Which of these 9 films with (001) faces that contain selenium has a surface energy of 1.145 J/m²? We accept anything within 0.040 J/m² and check candidates one by one with PBEsol calculations in VASP 6.6.1.

We start from what earlier calculations tell us about the mean nearest-neighbour distance of each candidate:

```
candidate      crystal structure    film  mean nearest-neighbour distance (Å)
KHgSe(001)                  C2/m   7.2 Å                                 2.93
OsSbSe(001)               P2_1/c   8.9 Å                                 2.46
RuSe2(001)                  Pa-3   5.9 Å                                 2.39
Ta4GaSe8(001)              F-43m  15.5 Å                                 2.48
TeSe(001)                 P4/mmm   9.4 Å                                 2.79
TaSeN(001)                P2_1/c   8.4 Å                                 2.14
SnSe(001)              rock salt   8.9 Å                                 2.88
Pb3SeS2(001)                Immm  12.7 Å                                 2.79
PbSe(001)              rock salt   9.2 Å                                 2.96
```

For films with (001) faces that contain selenium, earlier results suggest that a larger mean nearest-neighbour distance mostly goes with a lower surface energy. That tells us which candidate to try.

We begin with TaSeN(001). The calculation gives 1.335 J/m². The result exceeds the target. The next choice, RuSe2(001), has a larger mean nearest-neighbour distance of 2.39 Å and gives 1.154 J/m². This is the crystal we were looking for, so the search ends here.